Among 8 crystals of space group P2/m that contain molybdenum, we want one whose maximum zone-centre phonon frequency without LO shift is 274.16 cm⁻¹, within 0.60 cm⁻¹. The maximum zone-centre phonon frequency without LO shift comes from r2SCAN calculations in the unnamed code, one crystal at a time. Earlier calculations provide one more number per candidate, the bulk modulus. See the table.

| candidate | bulk modulus (GPa) |
|---|---|
| NbWMo2 | 259 |
| NbMo3 | 248 |
| ZrVMo2 | 183 |
| HfVMo2 | 192 |
| TaNbMo2 | 230 |
| WMo3 | 284 |
| TiNbMo2 | 201 |
| TiMo3 | 227 |

We use a trend from earlier results. In crystals of space group P2/m that contain molybdenum, a higher bulk modulus usually comes with a lower maximum zone-centre phonon frequency without LO shift. First we calculate NbWMo2. Its maximum zone-centre phonon frequency without LO shift is 259.14 cm⁻¹. The result is too low, so we go to a lower bulk modulus. The next candidate is TiNbMo2 (bulk modulus 201 GPa). We get 273.91 cm⁻¹. The search ends here, after two runs. This is the crystal we looked for.